# Using the biaxial strain in its plane to bring the minimum direct gap of HfTiS6 (single layer) to a wanted value

The task in this exercise is to find the biaxial strain in its plane that brings the minimum direct gap of HfTiS6 (single layer) to 0.64 eV, to within 0.02 eV, using r2SCAN as implemented in GPAW. Before these calculations, all structures were relaxed with a different method, PBEsol. Calculations are available only at the following settings: -2, -1, 0, +1 and +2 %.

To start, we try +1 %, which gives 0.93 eV. One run cannot show whether to increase or decrease the setting, and the value is too high. At -1 % we obtain 0.80 eV.

The last step helped but did not go far enough. At -2 % the result is 0.64 eV. Here the result meets the target within the tolerance, and the search is complete after three runs.

Below, the runs just described are set out in the order they were performed.

\begin{tabular}{lr}
\hline
strain (\%) & minimum direct gap (eV) \\
\hline
1 & 0.93 \\
-1 & 0.80 \\
-2 & 0.64 \\
\hline
\end{tabular}